Search over biaxial strain in the (100) plane for a chosen maximum zone-centre phonon frequency without LO shift of ZrGeO4 (I4_1/a)

Runs with PET-OMAD-S in UPET are used to find the biaxial strain in the (100) plane at which ZrGeO4 (I4_1/a) reaches a maximum zone-centre phonon frequency without LO shift of 753 cm⁻¹. A deviation of up to 2 cm⁻¹ is accepted. Calculations are available only at -1.6, -0.8, 0, +0.8 and +1.6 %.

The search starts at 0 %. The result is 760 cm⁻¹. The result is too high. A single run cannot show the direction. The next run is at −0.8 %, and it gives 769 cm⁻¹. A linear estimate from the last two runs puts the target near +0.62 %. The closest setting that can be used is +0.8 %. The run there gives 753 cm⁻¹. The tolerance is met. The search took three runs in total.